The target is a lattice parameter a of 3.8318 Å for LiF (rock salt), within 0.0080 Å. The setting to vary is pressure. Each run uses PET-OMAD-S in UPET. The settings at which a calculation may be performed are restricted to 0, 3, 6 and 12 GPa.

A first calculation at 3 GPa gives 3.9573 Å. So far the result was too high. It is known that pressure usually shortens the lattice parameters. That pointed to 12 GPa as the next setting. The run gave 3.8367 Å. The target is 3.8318 Å, and this is within the tolerance. We stop here.